Searching crystals of space group P4/mmm that contain chlorine for a target mean nearest-neighbour distance

Out of 8 crystals of space group P4/mmm that contain chlorine, we want one whose mean nearest-neighbour distance comes to 2.5702 Å, with a tolerance of 0.0300 Å. The mean nearest-neighbour distance is computed with r2SCAN in VASP, one candidate after another. Before starting, here is the mean atomic mass of every candidate, taken as known.

\begin{tabular}{lr}
\hline
candidate & mean atomic mass (u) \\
\hline
K2PtCl4 & 59 \\
Cs2BrCl & 95 \\
Cs2ClF & 80 \\
Cs2PdCl4 & 73 \\
Rb2GaTlCl6 & 66 \\
K2PdCl4 & 47 \\
Cs2GaTlCl6 & 75 \\
Rb2PdCl4 & 60 \\
\hline
\end{tabular}

For crystals of space group P4/mmm that contain chlorine, earlier results suggest that the mean atomic mass and the mean nearest-neighbour distance rise together: a higher mean atomic mass mostly means a larger mean nearest-neighbour distance. The choice of candidate follows this rule.

First we calculate Cs2ClF and get 3.3191 Å. To bring the result down, we choose K2PdCl4, whose mean atomic mass of 47 u is lower. Its result is 2.5785 Å. This crystal meets the target of 2.5702 Å within the tolerance, so we stop after two runs.